Calculations with r2SCAN in the unnamed code determine at which strain along [111] under uniaxial stress the birefringence of ZnGa2O4 (spinel) reaches -0.004, to within 0.001. The accessible settings are limited to -1.5, -1, -0.5 and 0 %.

Starting at 0 %, the value is 0.000.

An extreme setting was tried first and returned a value above the target. The search continues on the one side left, with −0.5 %, which gives -0.005. That result meets the target of -0.004 within the tolerance. The search stops after two runs.